# Volume per atom of VNiPt (Imm2) as a function of strain along [100] under uniaxial stress

Calculations with MACE-MPA-0 in MACE were run to find the strain along [100] under uniaxial stress that brings the volume per atom of VNiPt (Imm2) to 13.16 Å³, within 0.01 Å³. Calculations can only be run at -2, -1, 0, +1 and +2 %.

The search begins at 0 %, which gives 13.21 Å³. It is known that stretching a crystal usually gives it more volume. As the current value is too high, the next setting is -2 %, and it gives 13.11 Å³. Drawing a straight line through the last two results puts the target near -1.0 %, so the next run is at -1 %. It gives 13.16 Å³. The target of 13.16 Å³ is met within the tolerance, and no further runs are needed.